**Finding the biaxial strain in the (001) plane at which GeO2 (rutile) reaches a given band gap**

The band gap of GeO2 (rutile) depends on the biaxial strain in the (001) plane. We seek the setting that gives 1.615 eV, within 0.009 eV, using calculations with PBEsol in the unnamed plane-wave code. Runs may be carried out at -1, -0.5, 0, +0.5 and +1 %, and at no other settings.

A first calculation at +1 % gives a value of 1.482 eV. The first run was placed at one end of the range of settings, and its result came out too low. Only settings on one side are left to try, so the search moves to 0 %, which gives 1.566 eV.

Drawing a straight line through the two most recent points, we expect the target at roughly -0.58 %. The closest setting we can use is -0.5 %. It gives 1.614 eV. The result therefore meets the target within the tolerance. In total, three runs were needed.